### Looking through crystals that contain tungsten for a given density of states near the Fermi level

Which of these 12 crystals that contain tungsten has a density of states near the Fermi level of 0.937 states/eV per atom, within 0.020 states/eV per atom? We find out by running LDA (VWN) in FLEUR MaX-R8.1 on one candidate at a time. The structures we start from come out of an earlier relaxation with LDA, not with the method used here.

Here is the mean atomic mass for all the candidates, known before we begin:

<table>
<tr><th>candidate</th><th>structure</th><th>mean atomic mass (u)</th></tr>
<tr><td>WC</td><td>P6_3mc</td><td>97.93</td></tr>
<tr><td>ZrV2W3</td><td>Cmmm</td><td>124.10</td></tr>
<tr><td>HfWC2</td><td>R-3m</td><td>96.59</td></tr>
<tr><td>Nb2W2Mo</td><td>I4/mmm</td><td>129.89</td></tr>
<tr><td>WMo</td><td>CsCl type</td><td>139.90</td></tr>
<tr><td>NbW2CN2</td><td>P-6m2</td><td>83.44</td></tr>
<tr><td>ZrWC2</td><td>R-3m</td><td>74.77</td></tr>
<tr><td>TiWSi4</td><td>F222</td><td>57.34</td></tr>
<tr><td>TiWC2</td><td>R-3m</td><td>63.93</td></tr>
<tr><td>WMo</td><td>Cmm2</td><td>139.90</td></tr>
<tr><td>HfV2W3</td><td>Cmmm</td><td>138.65</td></tr>
<tr><td>W2N</td><td>I4_1/amd</td><td>127.23</td></tr>
</table>

For crystals that contain tungsten, earlier results tell us something useful: when the mean atomic mass is higher, the density of states near the Fermi level is mostly higher too. So we let the mean atomic mass steer the search. Our first calculation, for TiWSi4, gives a density of states near the Fermi level of 0.333 states/eV per atom. Since we're below the target, we try HfV2W3, with its higher mean atomic mass of 138.65 u. It gives 0.943 states/eV per atom. Here we find it: this is the crystal we are after.